# The volume per atom of MgZnTe2 (P3m1) as a function of the biaxial strain in the (0001) plane

To determine the biaxial strain in the (0001) plane at which MgZnTe2 (P3m1) attains a volume per atom of 30.5 Å³, within 0.1 Å³, a series of PBE+D3(BJ) calculations was carried out in Quantum ESPRESSO. Only the settings -1.6, -0.8, 0, +0.8 and +1.6 % can be examined, as the runs are restricted to these values.

The search begins at +0.8 %, where the value is 30.8 Å³.

It is known that stretching a crystal usually gives it more volume. As the result so far was too high, the search continued with 0 %, yielding 30.5 Å³.

That result falls within the tolerance, which brought the search to an end.